**Step by step: setting the lattice parameter a of NaLi2Pb (Heusler) with the share of Pb replaced by Hg**

At which share of Pb replaced by Hg does the lattice parameter a of NaLi2Pb (Heusler) reach 6.91 Å? We allow a tolerance of 0.02 Å and find the answer with r2SCAN calculations in VASP 6.6.1. Before we look for an answer, keep in mind that calculations can only be run at a fixed set of settings, namely 0, 25, 75 and 100 %.

The first run, at 0 %, gives 6.97 Å.

A value that is too high at an extreme setting narrows the search a good deal: only the settings on one side are left. Following this, we move on to 75 %. The calculation gives 6.88 Å.

The target lies between the results at 0 % and 75 %, so the next run is at 25 %, which lies between them. It gives 6.96 Å.

Here no available setting gives the target. The neighbouring settings 25 % and 75 % give results on either side of 6.91 Å, yet both fall outside the tolerance. The nearest result comes from 75 %, which gives 6.88 Å. If we draw a straight line between the two results, it meets the target at about 56 %.